We want the biaxial strain in the (010) plane that brings the strain normal to the plane of Al8Cu3Ir (C222) to 1.815 %, with a tolerance of 0.200 %. To find it, we run calculations with r2SCAN in VASP at several settings. For this exercise, a calculation can be done at -3, -1.5, +1.5 and +3 %, but not in between or beyond these values.

We start at -3 %. The result is 2.365 %. The value so far is too high. Since a crystal that is stretched in a plane usually gets thinner across it, the next setting should be -1.5 %. It gives 1.145 %. Settings -3 % and -1.5 % sit next to each other and bracket the target of 1.815 %, but both results fall outside the tolerance. So there is no setting to report, only the closest one, -3 %, which gives 2.365 %. Interpolating linearly between the two gives an estimate of about -2.3 %.